# Screening crystals of space group R3m for a set value of minimum direct gap

The goal is a crystal with a minimum direct gap of 1.1 eV, within 0.1 eV, from among 8 crystals of space group R3m. Each candidate is computed separately using PBEsol in PySCF. The structures used here are those obtained by relaxation with PBE.

The mean atomic mass of each candidate is already known and is listed below.

| candidate | mean atomic mass (u) |
|---|---|
| KNbO3 | 36.0 |
| CdZnS2 | 60.5 |
| Cd2SeS | 84.0 |
| AlBSbAs | 58.6 |
| AlInAs2 | 72.9 |
| KBrO3 | 33.4 |
| HfTiPb2O6 | 73.7 |
| Al2SbAs | 62.7 |

Among crystals of space group R3m, a higher mean atomic mass has mostly gone with a smaller minimum direct gap in earlier results. The choice of candidates follows this.

The calculation for KNbO3, the first candidate, yields 3.3 eV. To bring the value down, a candidate with a higher mean atomic mass is taken: Al2SbAs, at 62.7 u. The result is 0.3 eV. A straight line through the two most recent points reaches the target at a mean atomic mass of roughly 55.6 u. The nearest candidate left is AlBSbAs, at 58.6 u, and its result is 1.1 eV. This is the crystal sought. The search ends after three runs.